Sought here is the share of Se replaced by S at which CdCu2SnSe4 (I-42m) attains a band gap of 0.23 eV, within 0.01 eV, as calculated with r2SCAN in the unnamed plane-wave code. Only the following settings are available for the runs: 0, 50, 75 and 100 %.

Starting at 0 %, the calculation yields 0.00 eV. A value that is too low, from a first run at an extreme setting, leaves settings on one side only. Next in line was 75 %, which gave 0.23 eV. The target of 0.23 eV is met within the tolerance, and no further runs are needed.